Which of 16 crystals that contain sulfur reaches a density of 6.098 g/cm³, within 0.200 g/cm³? Each candidate is calculated in turn with PBE+D3(BJ) in VASP. For all candidates, the mean atomic mass is known in advance:

| candidate | structure | mean atomic mass (u) |
|---|---|---|
| HfPtSe2S2 | Pm | 99.3 |
| TaNbW2S8 | Pmm2 | 74.8 |
| VSn2Se4S2 | C2/m | 74.3 |
| W4Se3S5 | P3m1 | 94.4 |
| TaS2 | CdI2 type | 81.7 |
| YCuS2 | Pnma | 54.1 |
| TaMo3Se4S4 | P3m1 | 76.1 |
| HgS | P3_221 | 116.3 |
| Pt2Se3S | P2/m | 109.9 |
| P4Se5S | Cm | 55.1 |
| Sn2Te2SeS | P2/m | 100.6 |
| In4Se3S | Pm | 91.0 |
| Mo4Te6SeS | Pm | 105.0 |
| ZrS2 | P4_2/nmc | 51.8 |
| Mo4TeSe4S3 | Cm | 77.0 |
| Nb3WTe4S4 | R3m | 91.8 |

In crystals that contain sulfur, as earlier results show, the density mostly rises with the mean atomic mass, being higher where the mean atomic mass is higher, and the choice follows this. The first candidate is YCuS2, with a density of 4.586 g/cm³. Since the result is too low, VSn2Se4S2 is taken next, with its higher mean atomic mass of 74.3 u. It gives 5.488 g/cm³. Drawn through the last two results, a straight line meets the target at a mean atomic mass of about 88.0 u. Nearest among those left is In4Se3S, at 91.0 u. It yields 5.292 g/cm³. The rule of thumb fails for In4Se3S, whose result moved away from the target, so more than the mean atomic mass is at work. The search goes on. Since the result is too low, Sn2Te2SeS is taken next, with its higher mean atomic mass of 100.6 u. It gives 6.056 g/cm³. With this value inside the tolerance, the search is complete after four runs.